We search 9 crystals that contain nitrogen for one with a mean nearest-neighbour distance of 2.1754 Å within 0.0100 Å, calculating mean nearest-neighbour distance with PBEsol in VASP for one candidate at a time.

Known values of mean atomic mass for all candidates are as follows.

| candidate | structure | mean atomic mass (u) |
|---|---|---|
| Mn4Sn2CN | P-3m1 | 60.4 |
| Ta2Nb2WMoC3N3 | Cm | 75.5 |
| AlGa2N3 | P3m1 | 34.7 |
| Ti2WN3 | P-3m1 | 53.6 |
| W3P2N | R32 | 104.6 |
| ZrSi2GeSn2N8 | Pm | 40.7 |
| AlGaB4N6 | Pm | 18.7 |
| GaIn3AsN3 | Amm2 | 66.4 |
| Ga5SbN4 | I-4m2 | 52.6 |

Candidates are ordered using a trend found earlier for crystals that contain nitrogen, in which a higher mean atomic mass mostly goes with a larger mean nearest-neighbour distance.

Starting with Ti2WN3, the mean nearest-neighbour distance is 2.1065 Å.

The last value lies below the target. Moving to a higher mean atomic mass, Mn4Sn2CN (60.4 u) is calculated, and 2.1722 Å is obtained.

As this result lies within tolerance of the target value, this crystal is the one sought.